# Search over biaxial strain in the (10-10) plane for a target strain normal to the plane of Cu2AgAu (P3m1)

Target: strain normal to the plane of Cu2AgAu (P3m1) equal to 3.0 % (tolerance 0.3 %). Varied: biaxial strain in the (10-10) plane. Method: PBEsol, GPAW 26.7.0. Calculations are available only at -2.4, -1.2, +1.2 and +2.4 %.

The search starts at -1.2 %, which gives 1.5 %.

The current value is too low. Since a crystal that is stretched in a plane usually gets thinner across it, the next setting is -2.4 %, which gives 3.1 %. This value meets the target within the tolerance, and the search is finished after two runs.